**Screening crystals that contain aluminium for a target band gap**

The aim is to find which of 10 crystals that contain aluminium has a band gap of 1.50 eV, within 0.06 eV. The band gap is calculated for one candidate at a time with PBE in GPAW. For each candidate, the mean nearest-neighbour distance from earlier calculations is given below.

| candidate | structure | mean nearest-neighbour distance (Å) |
|---|---|---|
| Sc3AlIn2N6 | P3m1 | 2.07 |
| MnAlPtSn | F-43m | 2.83 |
| Al5InAs3P3 | Cm | 2.42 |
| Al2Ga2SbAs3 | P-4m2 | 2.53 |
| Al5CuIr | P-6m2 | 2.65 |
| LaScAl2O6 | P4/mmm | 2.01 |
| AlBAs2 | P-4m2 | 2.24 |
| Al2PBr | R-3m | 2.66 |
| Ti3AlC | Pm-3m | 2.26 |
| Al3NiAg | P3m1 | 2.47 |

The candidates are crystals that contain aluminium. For such crystals that contain aluminium, earlier results link a larger mean nearest-neighbour distance with a smaller band gap in most cases. The choice relies on this link.

For the first candidate, MnAlPtSn, the band gap comes out as 0.00 eV. Since the value is below the target, a crystal with a smaller mean nearest-neighbour distance is chosen next. This is Ti3AlC (2.26 Å), which gives 0.00 eV. The value falls short of the target, so the search moves to a smaller mean nearest-neighbour distance. LaScAl2O6, at 2.01 Å, gives 1.95 eV. On a linear estimate, the target corresponds to a mean nearest-neighbour distance of about 2.07 Å. Among the candidates not yet tried, Sc3AlIn2N6 is closest with 2.07 Å. Its result is 1.53 eV. This is within the tolerance. The search ends after four runs with this crystal.